The biaxial strain in the (0001) plane at which the volume per atom of VSiC2 (P3m1) reaches 10.686 Å³ within 0.020 Å³ is sought. It is determined by PBEsol calculations with VASP. Only -1.6, -0.8, 0, +0.8 and +1.6 % are supported as settings for new runs.

At 0 %, a value of 10.806 Å³ is obtained.

It is known that stretching a crystal usually gives it more volume. With the current value too high, -0.8 % was therefore chosen next, and 10.696 Å³ was obtained.

With this, 10.686 Å³ is matched within the tolerance after two runs, and the search is closed.